The task here is to pick out, from 11 crystals that contain zinc, one with a band gap of 2.86 eV to within 0.20 eV. The band gap is calculated one crystal after another, using GLLB-SC in GPAW. The crystal structures were relaxed with PBE beforehand. Each candidate's mean atomic mass is already available. The list:

\begin{tabular}{lrr}
\hline
candidate & structure & mean atomic mass (u) \\
\hline
ZnGa2S4 & Ama2 & 48 \\
MgZnCd2Te4 & Cm & 103 \\
ZnF2 & rutile & 34 \\
Zn2SeS & Pmc2\_1 & 60 \\
ZnCd2Te3 & I-4m2 & 112 \\
MgZn2O3 & P3m1 & 34 \\
MgZn3O4 & P-43m & 36 \\
ZnSiO3 & R-3 & 28 \\
Zn2CdSe3 & Cm & 80 \\
Zn2Hg3PbS6 & P3m1 & 94 \\
ZnGeAsP & I2\_12\_12\_1 & 61 \\
\hline
\end{tabular}

For crystals that contain zinc, previous results show the band gap is mostly smaller where the mean atomic mass is higher. We use this to pick the next candidate.

Starting with ZnGeAsP, the calculated band gap is 1.07 eV. Too low. Going to a lower mean atomic mass, I picked ZnF2 (34 u), which gives 6.63 eV. The last two results, joined by a straight line, point to a mean atomic mass of about 52 u. Among the candidates left, ZnGa2S4 is nearest, with 48 u, and gives 2.72 eV. That matches the target of 2.86 eV, and the search is done after three runs.